This section looks for the pressure that gives Hf3SnO8 (P-43m) a mean nearest-neighbour distance of 2.0578 Å, within 0.0020 Å. All runs use SevenNet-l3i5 in SevenNet. Calculations are available only at 0, 2.5, 5 and 10 GPa.

At 0 GPa, the first run gives 2.0745 Å. A result that is too high calls for a change of setting. The change is chosen because pressure usually brings the atoms closer together. 5 GPa is taken next. It yields 2.0638 Å. By a straight line through the last two results, the target lies at about 7.8 GPa. Of the available settings, 10 GPa is nearest. It yields 2.0540 Å. The target is 2.0578 Å. It lies between the results of 5 GPa and 10 GPa, which are next to each other. Neither is close enough. The best available setting is 10 GPa, giving 2.0540 Å. Interpolating between the two gives about 8.1 GPa.